**Finding the biaxial strain in the (0001) plane at which Cd2TeS (P3m1) reaches a target minimum direct gap**

Using B3LYP in VASP 6.6.1, we look for the biaxial strain in the (0001) plane that brings the minimum direct gap of Cd2TeS (P3m1) to 1.313 eV, within 0.005 eV. Before any of this, the structures had been relaxed with a different method, PBEsol. What we have to work with is a fixed set of settings, namely 0, +1.5, +3 and +4.5 %.

Our opening run at +4.5 % yields 1.358 eV. The first run lay at the limit of the available settings, and its value is too high. Of the settings left, +3 % is taken next. The result is 1.342 eV. Following a straight line through the last two results lands us near +0.3 %. Running at the closest setting, 0 %, we get 1.266 eV. The linear estimate from the last two runs is about +1.9 %. We take +1.5 %, as close as we can get, which gives 1.314 eV. That is close enough, and with four runs made the search is finished.